At which biaxial strain in the (001) plane does the band gap of Ga3AlN4 (Cm) come to 1.658 eV, within 0.020 eV? Calculations with PBE, carried out in Quantum ESPRESSO, are used to answer this. A run may be performed at each of the settings 0, +1, +2 and +3 %, but at no other setting.

The search begins at 0 %, where the result is 2.054 eV. The first run, at the extreme setting, gave a value that was too high, which leaves only one direction open. The run at +2 % comes next and yields 1.803 eV. A straight line through the last two runs reaches the target at about +3.2 %. The nearest available setting is +3 %, which gives 1.661 eV. The target is thus met within the tolerance, and the search concludes after three runs.